At what share of Te replaced by Se does Ge2BiSbTe5 (Cm) have a mean nearest-neighbour distance of 2.81 Å, within 0.01 Å? This is determined by calculation, using PBE in CP2K. For this study, calculations are possible at 0, 20, 60, 80 and 100 % and at no other setting.

The first run, at 60 %, gives 2.70 Å.

The value is below the target. With only one point the direction is unknown, so we tried 80 %, which gives 2.67 Å.

The last step went the wrong way, so the next run was at 20 %, on the other side. It gives 2.81 Å.

That is within tolerance. The required setting is 20 %, giving 2.81 Å against a target of 2.81 Å, found in three runs.